Calculations with PBEsol in Quantum ESPRESSO are used to find the thickness of a film with (10-10) faces that gives NiRu (R-3m) a work function of 4.908 eV, with a tolerance of 0.004 eV. Runs are available at 3.7, 4.5, 5.2 and 6 Å and at no intermediate or further settings.

The first run, at 4.5 Å, gives 4.847 eV. The result is too low. A second run at 5.2 Å is needed to see the direction of the change and gives 4.853 eV. Continuing in the same direction to 6 Å gives 4.908 eV, as the previous step was too short. Since this is close enough to 4.908 eV, the search is complete.